Search of crystals that contain titanium for a target maximum zone-centre phonon frequency without LO shift

This memo records a search among 14 crystals that contain titanium for a maximum zone-centre phonon frequency without LO shift of 420.8 cm⁻¹ within 30.0 cm⁻¹, calculating one candidate at a time with PBE in the unnamed plane-wave code.

Known volumes per atom of the candidates, from earlier calculations, are as follows.

| candidate | structure | volume per atom (Å³) |
|---|---|---|
| Sr3Ti2SnO9 | P4/mmm | 12.76 |
| Zr2TiNiSi4 | Pm | 15.63 |
| BaHfTiSnO6 | F-43m | 13.56 |
| SrTi2PbO6 | P4mm | 12.68 |
| TiV | Cmmm | 15.19 |
| TiZn2SnO6 | C2/m | 12.57 |
| LiTiPbH6 | F-43m | 11.61 |
| KTi2AlO6 | P4/mmm | 11.49 |
| Ba2TiPbO6 | P4/mmm | 14.67 |
| TiCoSi | P-62m | 12.97 |
| TiNi | P2_1/m | 13.84 |
| HfTi2Ge3O9 | P4mm | 13.50 |
| TiSn3O8 | Immm | 12.11 |
| KLaZrTiO6 | P2/m | 13.27 |

Among crystals that contain titanium, volume per atom and maximum zone-centre phonon frequency without LO shift mostly move in opposite directions in earlier results: a larger volume per atom goes with a lower maximum zone-centre phonon frequency without LO shift. The search uses this. First run: Ba2TiPbO6, giving 648.5 cm⁻¹. The last value is too high. Moving to a larger volume per atom, the next candidate is Zr2TiNiSi4, with 15.63 Å³. It gives 418.2 cm⁻¹. This crystal meets the target of 420.8 cm⁻¹ within tolerance. The search ends after two runs.